Runs with PBE in Quantum ESPRESSO 7.5 search for the biaxial strain in the (0001) plane that brings the mean nearest-neighbour distance of LaYAl2O6 (R32) to 2.0061 Å, within 0.0009 Å. At -1.5, -1, -0.5 and 0 % a run is possible, and at no other setting.

The first run, at -0.5 %, gives 1.9996 Å.

So far the result is too low, and stretching a crystal usually moves its atoms apart. That points to 0 %, which gives 2.0055 Å. This lies within the tolerance. Done in two runs.